# Dependence of the density of LuTa3O9 (P2_1/m) on biaxial strain in the (100) plane

This section determines the biaxial strain in the (100) plane required for LuTa3O9 (P2_1/m) to reach a density of 9.000 g/cm³ within 0.020 g/cm³. All runs were performed in UPET at the PET-OMAD-S level. The runs are restricted to the settings -2.25, -1.5, -0.75 and 0 %.

The search was started at −2.25 %, where a value of 9.199 g/cm³ was obtained.

It is known that stretching a crystal usually lowers its density. Because the current value is too high, −1.5 % was chosen next, and it yielded 9.093 g/cm³.

Joining the last two results by a straight line puts the target at roughly −0.84 %. At −0.75 %, the nearest available setting, the result was 8.989 g/cm³.

The required value of 9.000 g/cm³ is reproduced within the tolerance. No further settings were tried.